At which pressure does the Fermi velocity of AlCu (CsCl type) reach 8.806 ×10⁵ m/s, within 0.006 ×10⁵ m/s? We answer this with r2SCAN calculations in VASP. The setting must come from the list 0, 2, 4, 6 and 8 GPa, as these are the only values at which a run is possible.

We begin at 0 GPa and obtain 8.733 ×10⁵ m/s. The search begins at one end of the available settings. The result lies below the target, which points the search inward. The run with 2 GPa follows and gives 8.772 ×10⁵ m/s. A straight line through the last two runs reaches the target at about 3.7 GPa. The nearest available setting is 4 GPa, and it gives 8.805 ×10⁵ m/s. The value falls within the tolerance, which concludes the search.

All runs from the preceding discussion appear in the table below in the order of their execution.

| pressure (GPa) | mean Fermi velocity (×10⁵ m/s) |
|---|---|
| 0 | 8.733 |
| 2 | 8.772 |
| 4 | 8.805 |